At which biaxial strain in the (0001) plane does the density of Si2GeSn (P3m1) reach 4.76 g/cm³, within 0.01 g/cm³? This question is answered by calculations with LDA in CP2K. Only the settings -4.5, -3, -1.5 and 0 % can be used in the calculations.

Starting at 0 %, the value comes out as 4.48 g/cm³.
Because the current value is too low and stretching a crystal usually lowers its density, the setting is moved accordingly. The run at -1.5 % gives 4.58 g/cm³.
According to a straight line through the last two points, the target lies at roughly -4.2 %. At -4.5 %, the nearest available setting, the value is 4.76 g/cm³.
The result falls within the tolerance, and the search stops after three runs.

All of the runs discussed so far are collected in the following table, in the order of execution.

```
strain (%)  density (g/cm³)
0                      4.48
-1.5                   4.58
-4.5                   4.76
```